A density of 13.60 g/cm³, with a tolerance of 0.30 g/cm³, is to be found among 9 crystals of space group Pmc2_1. Each candidate is calculated separately with TPSS in VASP 6.6.1. Values of mean atomic mass are known in advance for all candidates and are shown below.

```
candidate  mean atomic mass (u)
TiIrSi2                      74
ScInN2                       47
TaIrSi2                     107
Pt2SiGe                     123
PdPtSiGe                    101
Pd2SiGe                      78
GaInN2                       53
InAlN2                       42
PtIrGe2                     133
```

Since earlier results for crystals of space group Pmc2_1 show that a higher density is mostly found together with a higher mean atomic mass, the candidates were chosen accordingly.

The search begins with ScInN2. Its density comes out as 5.12 g/cm³. Too low a value is obtained, so the search moves to a higher mean atomic mass. Pt2SiGe, at 123 u, gives 12.89 g/cm³. A linear estimate from the last two results places the target near a mean atomic mass of 130 u. The closest remaining candidate is PtIrGe2, at 133 u, which gives 13.79 g/cm³. The search therefore stops here, since this is the crystal that was sought.